This search goes through 9 crystals that contain tungsten to find one with a density of 10.24 g/cm³ within 0.20 g/cm³. Candidates are calculated one by one using revPBE+D3(BJ) in VASP. We already know the mean atomic mass of all candidates. Here it is:

```
candidate    structure  mean atomic mass (u)
WO3             P4/nmm                  58.0
WC                Cmmm                  97.9
WS           CsCl type                 108.0
WC           rock salt                  97.9
WSi2            I4/mmm                  80.0
WS2           P6_3/mmc                  82.7
WGe          rock salt                 128.2
AuW        zinc blende                 190.4
WSi2            P6_222                  80.0
```

For crystals that contain tungsten, earlier results suggest that the mean atomic mass and the density rise together: a higher mean atomic mass mostly means a higher density. The choice of candidate follows this rule.

1. For WC (Cmmm), the first crystal we try, the result is 14.45 g/cm³.
2. That is too high, so we move to a crystal with a lower mean atomic mass: WO3, at 58.0 u. It gives 6.72 g/cm³.
3. To bring the result up, we choose WSi2 (I4/mmm), whose mean atomic mass of 80.0 u is higher. Its result is 10.23 g/cm³.

WSi2 (I4/mmm), with 10.23 g/cm³, meets the target of 10.24 g/cm³. That took three runs.